### Dependence of the volume per atom of CeIn5Rh (P4/mmm) on biaxial strain in the (001) plane

The biaxial strain in the (001) plane is varied until the calculated volume per atom of CeIn5Rh (P4/mmm) comes within 0.1 Å³ of 23.0 Å³. All runs use PBE in VASP. No settings other than -3.6, -2.4, -1.2 and 0 % are accessible to calculation.

Starting at 0 %, the calculation gives 24.0 Å³. At this stage the result was too high. It is known that stretching a crystal usually gives it more volume. Accordingly, the search moved to -1.2 %, where the calculated value was 23.7 Å³.

Drawing a straight line through the two latest results gives about -4.0 % for the target. The run is made at -3.6 %, the nearest available setting, and yields 23.0 Å³. This result lies within the tolerance, and the search ended.